**Nitrogen-doped crystals: search by substitution energy**

This section searches 9 nitrogen-doped crystals for a substitution energy of −1.148 eV within 0.100 eV, calculating one candidate after another with PET-OMat-S in UPET. The table lists the change in volume per atom of each candidate as obtained in earlier calculations.

\begin{tabular}{lrrr}
\hline
candidate & crystal structure & defect & change in volume (\%) \\
\hline
Ta2NbC3 & I4/mmm & N-doped, cell of 30 atoms & -0.15 \\
MgC2 & I4/mmm & N-doped, cell of 24 atoms & -0.46 \\
TaSi5C6 & P3m1 & N-doped, cell of 48 atoms & -0.55 \\
Si3Sn2C5 & P3m1 & N-doped, cell of 30 atoms & -0.45 \\
MgZnCd2S2O2 & Amm2 & N-doped, cell of 32 atoms & -2.91 \\
CsFeS2 & Immm & N-doped, cell of 32 atoms & -3.52 \\
ZrHfC2 & R-3m & N-doped, cell of 28 atoms & -0.44 \\
MoSiC2 & P3m1 & N-doped, cell of 32 atoms & -0.26 \\
Si4Ge3C & P-43m & N-doped, cell of 32 atoms & -4.93 \\
\hline
\end{tabular}

For nitrogen-doped crystals, earlier results indicate that the substitution energy is mostly lower where the change in volume per atom is larger. The search uses this as a guide. The first candidate is N-doped Si4Ge3C, with a substitution energy of 0.178 eV. Since the value lies above the target, N-doped CsFeS2 is chosen for its larger change in volume per atom of −3.52 %. It yields 1.002 eV. The result for N-doped CsFeS2 does not follow the rule of thumb and moves away from the target. The change in volume per atom alone does not govern the outcome. The search continues. Since the value lies above the target, N-doped TaSi5C6 is chosen for its larger change in volume per atom of −0.55 %. It yields −1.153 eV. With this result the crystal matches the target of −1.148 eV within the tolerance, and the search stops.